Out of 12 films with (010) faces, we want the one with a work function of 4.553 eV within 0.040 eV. The work function comes from PBE calculations in GPAW, done candidate by candidate. Before starting, it helps to have the mean nearest-neighbour distance of each candidate at hand. These values come from earlier calculations:

| candidate | crystal structure | film | mean nearest-neighbour distance (Å) |
|---|---|---|---|
| TiNbAl4(010) | Amm2 | 5.9 Å | 2.7256 |
| Ta2WMo3(010) | Amm2 | 9.2 Å | 2.7299 |
| Ca6MgAu(010) | C2/m | 8.7 Å | 3.1355 |
| ZrHf3O8(010) | Cmmm | 3.5 Å | 2.0602 |
| CuAsS(010) | Pnma | 3.8 Å | 2.2355 |
| TaNbCN(010) | Cm | 6.0 Å | 2.1091 |
| Sr2ZnPdSi6(010) | Cm | 4.4 Å | 2.6045 |
| Nb3AsP2(010) | Imm2 | 5.1 Å | 2.4777 |
| AlAu(010) | P2_1/m | 3.5 Å | 2.4798 |
| PtSi(010) | Pnma | 7.3 Å | 2.3963 |
| CuAg2Sn(010) | P2_1/m | 9.3 Å | 2.7470 |
| Al3CoCuRu(010) | Amm2 | 6.2 Å | 2.5117 |

A useful guide for films with (010) faces: in earlier results, a larger mean nearest-neighbour distance mostly came with a smaller work function. We choose candidates with this in mind.

1. The first candidate is CuAsS(010). Its work function comes out as 4.992 eV.
2. That is too high, so next we take a crystal with a larger mean nearest-neighbour distance: PtSi(010), whose mean nearest-neighbour distance is 2.3963 Å. It gives 4.867 eV.
3. Fitting a straight line to the last two results gives an estimated mean nearest-neighbour distance of 2.8002 Å. CuAg2Sn(010), at 2.7470 Å, is the best match left. It yields 4.479 eV.
4. Drawing a straight line through the last two points, we expect the target near a mean nearest-neighbour distance of 2.6801 Å. So we take TiNbAl4(010) (2.7256 Å) and get 4.221 eV.
5. The result for TiNbAl4(010) moved away from the target, against the rule of thumb, so the mean nearest-neighbour distance is not all that counts. We carry on with the search. Since we fell short, we look for a smaller mean nearest-neighbour distance. Sr2ZnPdSi6(010), at 2.6045 Å, gives 3.872 eV.
6. The value for Sr2ZnPdSi6(010) moved the wrong way, which shows that the mean nearest-neighbour distance is not the whole story. We keep going. Since we fell short, we look for a smaller mean nearest-neighbour distance. Nb3AsP2(010), at 2.4777 Å, gives 4.535 eV.

This is within the tolerance, so the search ends with this crystal after six runs.